We want the biaxial strain in the (001) plane at which the volume per atom of Ni2SiGe (Pmc2_1) reaches 13.031 Å³, within 0.020 Å³. MACE-MPA-0 calculations in MACE 0.3.16 answer this. Our data set gives results at -1.2, 0, +1.2 and +2.4 % only.

We start at 0 %. The result is 12.867 Å³.
Here stretching a crystal usually gives it more volume. Our result is too low, so +1.2 % is the sensible next step. It yields 13.029 Å³.
That is close enough to 13.031 Å³, and we stop here after two runs.